What we set out to find was the biaxial strain in the (0001) plane that brought the band gap of Zn6Te2SeS3 (P3m1) to 1.30 eV within 0.01 eV, using HSE06@PBE calculations in GPAW. Before any of this, the crystal structures had been relaxed with PBEsol. Only the settings -1.6, -0.8, 0, +0.8 and +1.6 % are admissible for the calculations.

The first run, at 0 %, gave 1.23 eV. Since the result was too low and one run said nothing about the direction, the next run went at -0.8 %. It came out at 1.19 eV. A straight line through the last two runs reached the target at about +1.40 %. The nearest setting available was +1.6 %, and it gave 1.30 eV. That fell inside the tolerance, and we were done after three runs.